At what pressure does the band gap of GaB7N8 (Imm2) come to 1.41 eV, within 0.01 eV? To answer this, we carried out r2SCAN+D3(BJ) calculations with VASP. Only the settings 0, 0.5, 1 and 1.5 GPa are accessible in these calculations.

At 0 GPa, the first calculation yields 1.56 eV.

Because the first run was made at an extreme setting and its value came out too high, the search can move in one direction only. With 0.5 GPa, the result is 1.48 eV.

The linear estimate based on the last two runs is about 0.94 GPa. At 1 GPa, the nearest setting available, the result is 1.41 eV.

This is within the tolerance, so the search is complete.